Calculations with CHGNet 0.3.0 in the chgnet package were used to determine at which biaxial strain in the (100) plane the mean nearest-neighbour distance of NaTi2BiO6 (C2/m) came to 1.9598 Å, within 0.0008 Å. Runs could be performed only at -2, -1, 0, +1 and +2 %.

Starting at -1 %, the first result was 1.9564 Å. Because stretching a crystal usually moves its atoms apart, and the value obtained so far was too low, the appropriate next setting was 0 %. It gave 1.9599 Å.

That value was close enough to 1.9598 Å, and no further runs were made. In total the search took two runs. According to an interpolation between the runs, exactly 1.9598 Å corresponded to about -0.03 %.